Aim: among 11 crystals of space group P6_3/mmc, find one with a maximum zone-centre phonon frequency without LO shift of 708 cm⁻¹, within 20 cm⁻¹. Candidates are calculated one by one with PBE in VASP 6.6.1.

Earlier calculations already provide the volumes per atom of the candidates, shown here:

```
candidate  volume per atom (Å³)
VC                       10.582
GaCuO2                   11.437
LiBeAs                   15.685
NaCl                     27.846
SrGa2P2                  22.902
Ti3Ga                    16.340
SrAuBi                   30.793
InAgO2                   15.363
SrCuN                    15.653
Li3Sb                    19.754
LiAlO2                    9.993
```

The choice is guided by earlier results for crystals of space group P6_3/mmc: a larger volume per atom has mostly come with a lower maximum zone-centre phonon frequency without LO shift. First up is LiBeAs, at 606 cm⁻¹. To go up, the next choice is GaCuO2, whose volume per atom of 11.437 Å³ is smaller. It gives 717 cm⁻¹. The result meets the target of 708 cm⁻¹, which ends the search with this crystal.